Which of the crystals that contain cadmium reaches a target band gap

We search among 13 crystals that contain cadmium for one with a band gap of 0.8 eV within 0.1 eV, computing one candidate at a time with SCAN in VASP 6.6.1. The structures come from a prior relaxation with PBEsol. Each candidate comes with a known mean atomic mass, as listed here:

```
candidate  structure  mean atomic mass (u)
Cd4TeSeS2      P-4m2                    90
LaScCdO4        I4mm                    51
LuVCd           Fmm2                   113
CdHgTeSe         R3m                   130
CdS2            Pa-3                    59
V2CdSe4       spinel                    76
ZnCdTe2          R3m                   108
TiCdB2O6         R-3                    28
CdAg2         I4/mmm                   109
Cd4HgTe5          Cm                   129
MnCdSeS           Cm                    70
InCd2         I4/mmm                   113
Sr2CdOsO6      Fm-3m                    57
```

Among crystals that contain cadmium, a higher mean atomic mass has mostly gone together with a smaller band gap in earlier results, and the search makes use of this.

1. We begin with LaScCdO4 and find 1.2 eV.
2. Since the result is too high, we go to a higher mean atomic mass: MnCdSeS, at 70 u, gives 0.9 eV.

This crystal matches the target of 0.8 eV, and the search stops after two runs.